This page records a search among 13 crystals of four elements for an effective electron mass of 0.75 mₑ (tolerance 0.05 mₑ). Calculations were done one by one with r2SCAN in GPAW 26.7.0. The table below gives the band gap of each candidate, taken from earlier calculations.

```
candidate    structure  band gap (eV)
ZrHfSn2S8         C2/m            0.7
SrZr2PbO6       P4/mmm            3.6
GaAgTeS     I2_12_12_1            1.1
BaSr2Zr3O9       P-3m1            3.8
ZrHfSn2O8           P2            3.8
CaHfAl2O6       P4/mmm            2.6
ZrBN2Cl          I-4m2            3.0
K3NaSe2O6          P-3            4.8
LaScAg2O4         P2/m            2.8
CsSnI2Br          Imma            0.4
YSc2In2N5         C2/m            1.8
CdSnPbCl6         P312            2.2
NaLaSi2O6       P4/mmm            4.1
```

In earlier results for crystals of four elements, the effective electron mass is mostly larger when the band gap is larger. This trend guides the choice. The search starts at SrZr2PbO6, whose effective electron mass is 0.82 mₑ. To bring the value down I chose ZrBN2Cl, with a smaller band gap (3.0 eV). It gives 1.26 mₑ. ZrBN2Cl broke the rule of thumb, moving away from the target, so band gap is only a rough guide. The search continued. Since the result is above the target, I picked GaAgTeS, with a smaller band gap of 1.1 eV. Its result is 0.13 mₑ. Linear estimate: band gap of about 2.1 eV. Nearest candidate left: CdSnPbCl6 (2.2 eV), result 0.39 mₑ. To bring the value up I chose LaScAg2O4, with a larger band gap (2.8 eV). It gives 0.71 mₑ. This crystal is the match, and the search is finished after five runs.